The search concerns 10 crystals that contain yttrium, of which one with a volume per atom of 17.032 Å³ (within 0.500 Å³) is wanted. Each volume per atom is calculated separately with PBE in CP2K 2026.2. For every candidate, the mean atomic mass is already available, as listed below.

| candidate | structure | mean atomic mass (u) |
|---|---|---|
| YGaInP3 | C2/m | 61.1 |
| YGaN2 | P4/mmm | 46.7 |
| Y2Te2Se | P-6m2 | 102.4 |
| YZnTlC2 | P-4m2 | 76.5 |
| Y6TeO12 | R-3 | 44.9 |
| YTi2S4I | P4/mmm | 55.0 |
| Y2Tl2S3O | Pm | 87.3 |
| Y4AsClO4 | P2/m | 53.0 |
| YAuO2 | P3m1 | 79.5 |
| YRe2SiB | Cmcm | 100.0 |

For crystals that contain yttrium, a higher mean atomic mass has mostly been found together with a larger volume per atom. The next candidate is chosen on this basis.

YGaN2 is calculated first and yields 12.955 Å³. This is too low, so a crystal with a higher mean atomic mass is taken next: YTi2S4I, with 55.0 u. It gives 25.635 Å³. With a straight line through the last two results, the target is placed at a mean atomic mass of about 49.4 u. Of the candidates left, Y4AsClO4 is nearest, at 53.0 u, and the result is 17.519 Å³. With this result, the search is concluded. This crystal meets the target.